Here we search 11 films with (010) faces for one with an electron affinity of 2.77 eV, with a tolerance of 0.09 eV. Each step is a PBE calculation in Quantum ESPRESSO 7.5 for a single candidate. The following table collects the band gap of each candidate from earlier calculations.

| candidate | crystal structure | film | band gap (eV) |
|---|---|---|---|
| ZrGeO4(010) | P2_1/m | 5.6 Å | 3.369 |
| Al2In3As4P(010) | Cm | 4.2 Å | 1.759 |
| YNbO4(010) | C2/c | 16.6 Å | 3.384 |
| Y2O3(010) | Pbcn | 8.7 Å | 2.676 |
| CuSbS2(010) | Pnma | 9.6 Å | 0.710 |
| Hg3TeSe2(010) | Imm2 | 13.6 Å | 0.186 |
| Al5SbAs3P(010) | Imm2 | 4.1 Å | 1.367 |
| La4S5O(010) | Cm | 4.3 Å | 2.386 |
| Cu2ICl(010) | Pmc2_1 | 14.0 Å | 1.001 |
| ScAl2GaN4(010) | Cm | 6.5 Å | 2.323 |
| VInO4(010) | P2/c | 17.2 Å | 1.633 |

Earlier results for films with (010) faces show that those with a larger band gap mostly have a smaller electron affinity. We can use this to guide our choice. First up is CuSbS2(010), for which we obtain 4.31 eV. To bring the value down toward the target, we try La4S5O(010), with a larger band gap of 2.386 eV. The result is 2.79 eV. This crystal matches the target closely enough, and the search is complete.